We search for the biaxial strain in the (11-20) plane at which the band gap of Si3N4 (P6_3/m) reaches 6.35 eV within 0.02 eV, using PBE0@PBE calculations in GPAW 26.7.0. All calculations use structures that we first relax with PBEsol. The available settings are limited to 0, +0.75, +1.5 and +2.25 %.

At 0 %, the first calculation yields 6.49 eV. Since the first run starts from the edge of the range and gives too high a value, the search can only move one way. The run with +0.75 % follows and gives 6.34 eV. This value is within the tolerance, which ends the search.